# Protocol: the biaxial strain in the (001) plane needed for a target Fermi velocity of VAl3 (I4/mmm)

Using the unnamed code with PBEsol, I determine at which biaxial strain in the (001) plane the Fermi velocity of VAl3 (I4/mmm) is 2.140 ×10⁵ m/s, to within 0.006 ×10⁵ m/s. The set of settings I can compute is fixed to 0, +1, +2 and +3 %, and no other setting can be checked.

I begin with a run at +1 % and obtain 2.129 ×10⁵ m/s. The value is below the target, and one run does not show the direction. A second run at 0 % gives 2.160 ×10⁵ m/s. I stop here with no setting inside the tolerance. The results for the adjacent settings 0 % and +1 % lie on either side of 2.140 ×10⁵ m/s. Of these, +1 % comes closer, at 2.129 ×10⁵ m/s. Interpolating linearly between them, I would expect the target at about +0.6 %.